A crystal with the wanted density among crystals of space group Pm

Here is the search for a density of 6.30 g/cm³, within 0.30 g/cm³, among 11 crystals of space group Pm. Each candidate was calculated in turn with PET-MAD-S 1.6 in UPET 0.3.1.

The mean atomic mass was already known for every candidate, as listed below.

```
candidate,mean atomic mass (u)
ZrHfTa2O8,63.3
TiPt3Si3Ge,98.7
GaIn3N4,58.8
Al3B5As8,45.9
NbW2CN2,83.4
Sc2TaVAl2As2,65.7
LiAg5Sn2,98.0
AlGaIn6N8,56.1
Si3GeSn2P8,45.9
Sc3GaN4,32.6
HfTa3Si4,104.2
```

To choose, I relied on what earlier results show for crystals of space group Pm: where the mean atomic mass is higher, the density is mostly higher too. Starting with GaIn3N4, I got a density of 6.77 g/cm³. Since the result was too high, I moved to a crystal with a lower mean atomic mass, AlGaIn6N8 (56.1 u), and got 6.52 g/cm³. That matches the target of 6.30 g/cm³, so the search among the crystals ended here after two runs.